### Biaxial strain in the (001) plane as a handle on the minimum optical phonon frequency of In2AsP (P-4m2)

The question here is which biaxial strain in the (001) plane brings the minimum optical phonon frequency of In2AsP (P-4m2) to 72.5 cm⁻¹, with a tolerance of 0.7 cm⁻¹. The runs were done with PBE in CP2K 2026.2. Keep in mind that runs can be done only at -3, -1.5, 0, +1.5 and +3 %.

The search begins with a run at -1.5 %, which gives 64.8 cm⁻¹. We are below the target and cannot yet tell which way to move, so we run at -3 %. The result is 60.1 cm⁻¹.

From the last two runs, a linear estimate places the target at about +1.0 %. At +1.5 %, the nearest available setting, we obtain 72.3 cm⁻¹. That is close enough to the target of 72.5 cm⁻¹, and the search stops.